The target is a maximum zone-centre phonon frequency without LO shift of 882 cm⁻¹ for SiGeO4 (Cmmm), within 1 cm⁻¹. The corresponding strain along [001] under uniaxial stress is located by a sequence of PBEsol calculations in GPAW. Calculations can be carried out only at -2, -1, 0, +1 and +2 %.

The initial run is made at 0 % and yields 879 cm⁻¹.

This is too low, and a single run does not show in which direction to move. A second run is therefore made at -1 %, giving 882 cm⁻¹. The result is within the tolerance, so the search is complete after two runs.